Calculations with rev-vdW-DF2 in VASP 6.6.1 are used to determine the strain along [11-20] under uniaxial stress at which the mean nearest-neighbour distance of C (P6_3/mmc) equals 1.3982 Å, within 0.0020 Å. Runs can be performed at -4.5, -3, -1.5 and 0 %, and at no other setting.

Starting at 0 %, the calculation returns 1.4236 Å. It is known that stretching a crystal usually moves its atoms apart. As the value was too high, the search moved to -1.5 %, and the result was 1.4105 Å. A straight line through the last two runs reaches the target at about -2.9 %. The nearest available setting is -3 %, which gives 1.3980 Å. The result agrees with the target of 1.3982 Å within the tolerance, so no further runs were made.